Among 13 crystals with the cubic Laves structure, the target is a longitudinal speed of sound of 5.04 km/s to within 0.10 km/s. Calculations use PET-OMAD-S in UPET and treat one candidate at a time. The mean atomic mass of each candidate, known beforehand, is listed here.

```
candidate  mean atomic mass (u)
CaPd2                      84.3
CdPt2                     167.5
YRh2                       98.2
ScNi2                      54.1
BaPt2                     175.8
MgPt2                     138.2
MgAl2                      26.1
V2W                        95.2
LaPt2                     176.4
NaSb2                      88.8
CaIr2                     141.5
KSb2                       94.2
LaAl2                      64.3
```

For crystals with the cubic Laves structure, earlier results indicate that the longitudinal speed of sound is mostly lower where the mean atomic mass is higher. The choice of candidates follows this trend.

1. Candidate 1, CaIr2, yields 4.38 km/s.
2. That is too low, so a crystal with a lower mean atomic mass comes next: YRh2, with a mean atomic mass of 98.2 u. It gives 5.16 km/s.
3. Above target, so the search moves to MgPt2, with a higher mean atomic mass (138.2 u), and obtains 4.48 km/s.

With three runs completed, the results and the guiding rule narrow the mean atomic mass of the wanted crystal to the range from 98.2 u to 138.2 u. The candidate list contains no untried crystal in this range, so the search ends here. The nearest result was 5.16 km/s, for YRh2.